The elastic constant C33 of 9 crystals of three elements is calculated one candidate at a time, with CHGNet 0.3.0 in the chgnet package, until one comes within 7 GPa of 75 GPa. The table below lists the mean nearest-neighbour distance of each candidate as obtained in earlier calculations.

```
candidate         mean nearest-neighbour distance (Å)
BaCd2P2 (P-3m1)                                2.8115
InAlSb2 (P3m1)                                 2.7477
CaCdO2 (P4/mmm)                                2.2827
BaCd2As2 (P-3m1)                               2.9083
HfGeO4 (R-3m)                                  2.1316
MoTe2O9 (P4/mmm)                               1.9200
MgCoO2 (P3m1)                                  1.9958
BaCd2Sb2 (P-3m1)                               3.0776
ZnGeP2 (I-42d)                                 2.3713
```

In selecting candidates, use was made of the observation that crystals of three elements with a larger mean nearest-neighbour distance mostly have a lower elastic constant C33, according to earlier results. The search begins with InAlSb2, which gives 43 GPa. The value falls short of the target. The next candidate therefore has a smaller mean nearest-neighbour distance: ZnGeP2, at 2.3713 Å, which gives 58 GPa. A linear estimate based on the two most recent results suggests a mean nearest-neighbour distance near 1.9447 Å. Calculated next is MoTe2O9, the nearest remaining at 1.9200 Å, giving 486 GPa. By a straight line through the last two points, the target corresponds to a mean nearest-neighbour distance of about 2.3534 Å. CaCdO2, with 2.2827 Å, is the closest of the remaining crystals and gives 132 GPa. The search ended without a result. On the evidence of the computed values and the rule that guided the selection, the sought crystal would have a mean nearest-neighbour distance between 2.2827 Å and 2.3713 Å, but none of the remaining untried candidates falls within that range. The closest value obtained was that of ZnGeP2, at 58 GPa.